Using PBEsol in VASP 6.6.1, we look for the thickness of a film with (110) faces at which MgO (rock salt) has a band gap of 2.15 eV, give or take 0.02 eV. We can only run the calculation at 4.5, 7.4, 10.4 and 13.4 Å.

Our first run is at 4.5 Å and gives 1.30 eV.

A first run at the outermost setting gave a value that was too low. The only way to go from there is toward the other end, so we tried 7.4 Å next and got 1.92 eV.

The last step went the right way but not far enough, so we go further, to 10.4 Å. That gives 2.09 eV.

The direction was right, the distance too short. A run further along at 13.4 Å gives 2.15 eV.

This meets the target of 2.15 eV within the tolerance, so no further runs are needed.